A crystal with a target formation energy from a set of crystals of space group Pnma

Target: a formation energy of −0.72 eV/atom, within 0.10 eV/atom, among 11 crystals of space group Pnma. Each candidate is calculated in turn with PBE+U in VASP.

From earlier calculations, the candidates have the following volumes per atom.

| candidate | volume per atom (Å³) |
|---|---|
| RbVOF4 | 17.3 |
| KMnSO4 | 17.1 |
| BaEuSi4 | 26.8 |
| BaGdZn | 33.4 |
| GdIrSn | 22.0 |
| Co2BO3F | 10.3 |
| SrNiGeO4 | 14.3 |
| PrGdIn | 31.1 |
| MnCdFeO4 | 11.0 |
| MgCoGeO4 | 11.3 |
| TmVO3 | 11.4 |

Earlier results for crystals of space group Pnma show that those with a larger volume per atom mostly have a higher formation energy, which guides the choice.

BaEuSi4 comes first and gives −0.37 eV/atom.

The value is above the target. A candidate with a smaller volume per atom, GdIrSn at 22.0 Å³, gives −0.78 eV/atom.

The result meets the target of −0.72 eV/atom within tolerance, and the search ends with this crystal after two runs.